Which of 17 crystals that contain arsenic has a density of 3.4 g/cm³, within 0.3 g/cm³? The density is calculated with LDA in VASP 6.6.1, one candidate at a time. The table lists the mean atomic mass of each candidate, which is already known.

| candidate | structure | mean atomic mass (u) |
|---|---|---|
| B4SbAs3 | Cm | 49 |
| AsTe2 | CdI2 type | 110 |
| Cu3AsSe4 | I-42m | 73 |
| LiBeAs | P4/nmm | 30 |
| CoWAs | P4/nmm | 106 |
| AlIn2As2P | Cm | 73 |
| AlCoNiAs | Pmc2_1 | 55 |
| BeSnAs2 | I-42d | 69 |
| Al5As4P | I-4 | 47 |
| TaNbAs2 | Imm2 | 106 |
| SrZn2As2 | P-3m1 | 74 |
| Zn2Si2Sb3As | C2 | 78 |
| Ge2SnAs | Pmm2 | 85 |
| VMoAs2 | P3m1 | 74 |
| Ga3AsPN | P3m1 | 55 |
| ZnSiSbAs | I2_12_12_1 | 73 |
| CdGeAs2 | I-42d | 84 |

The choice is guided by earlier results for crystals that contain arsenic: those with a higher mean atomic mass mostly have a higher density.

1. ZnSiSbAs is the first candidate. Its density is 5.1 g/cm³.
2. Since the result is too high, Ga3AsPN is chosen for its lower mean atomic mass (55 u). It gives 5.2 g/cm³.
3. Against the rule of thumb, Ga3AsPN lies further from the target, which shows that mean atomic mass alone does not decide. The search continues. Since the result is too high, Al5As4P is chosen for its lower mean atomic mass (47 u). It gives 3.5 g/cm³.

That value lies within the tolerance, and the search among crystals ends here after three runs.